The question was which of 12 films that contain nickel has a maximum atomic spin moment of 2.1 μB, within 0.1 μB. The maximum atomic spin moment was calculated with WC in SIESTA, for one candidate at a time. The calculations were done on structures that had previously been relaxed with PBE. For each candidate the density of states near the Fermi level was known beforehand from earlier calculations, as shown in the following table.

| candidate | crystal structure | film | DOS within 0.2 eV of the Fermi level (states/eV per atom) |
|---|---|---|---|
| MnFe2CoNi2(001) | P2/m | 18.3 Å | 0.7 |
| Ni3Pd(111) | Cu3Au type | 6.3 Å | 2.0 |
| FeNiB2(010) | Amm2 | 8.7 Å | 0.5 |
| ZnFeNiSn(110) | P4mm | 8.6 Å | 0.6 |
| Fe3Ni2(001) | C2/m | 16.5 Å | 0.9 |
| MnNi2Sn(110) | Heusler | 8.6 Å | 0.6 |
| Fe2NiPt(110) | Pmmm | 6.4 Å | 0.9 |
| NiPd5(10-10) | P-3m1 | 4.8 Å | 1.8 |
| CoNi3Pd2(010) | Amm2 | 3.7 Å | 1.6 |
| MnNiTe2(10-10) | P-3m1 | 7.0 Å | 0.6 |
| FeNi3(111) | Cu3Au type | 8.2 Å | 0.9 |
| MnAlNiPd(110) | P4mm | 8.3 Å | 0.5 |

Earlier results for films that contain nickel show that those with a higher density of states near the Fermi level mostly have a smaller maximum atomic spin moment, and this was used to guide the choice of candidates.

1. The first calculation was done for Ni3Pd(111) and gave a maximum atomic spin moment of 0.8 μB.
2. To bring the result up, CoNi3Pd2(010) was taken next, as its density of states near the Fermi level of 1.6 states/eV per atom is lower. It gave 2.1 μB.

This agrees with the target of 2.1 μB within the tolerance, and the search was concluded with this crystal. In total, two runs were made.